We sought, among 10 crystals of space group C2/m, a crystal with a volume per atom of 12.08 Å³ to within 0.50 Å³. Candidates were calculated one after another with PET-MAD-S 1.6 using UPET. The mean atomic mass of each candidate is already known and is listed below.

| candidate | mean atomic mass (u) |
|---|---|
| Sc3AlIn2N6 | 39.6 |
| TaNb2N3 | 68.1 |
| Ga4Ru3 | 83.2 |
| Ga6SbPS4 | 58.3 |
| ZrZnTl2S4 | 86.7 |
| Zr6CN5 | 52.4 |
| SrCaCd4Sb4 | 106.4 |
| Ca2WN2 | 58.4 |
| AlRh | 64.9 |
| Ni3Te4 | 98.1 |

Earlier results establish a tendency within crystals of space group C2/m: those with a higher mean atomic mass mostly have a larger volume per atom. The candidates were chosen with this in mind.

For SrCaCd4Sb4, the first candidate, the calculation yields 29.80 Å³.

Since the result is too high, Sc3AlIn2N6, whose mean atomic mass is lower at 39.6 u, was calculated next, giving 11.24 Å³.

As the result falls short of the target, we turned to a crystal with a higher mean atomic mass, namely Zr6CN5 (52.4 u), which yields 12.31 Å³.

The result lies within the tolerance, and this crystal is therefore the one sought.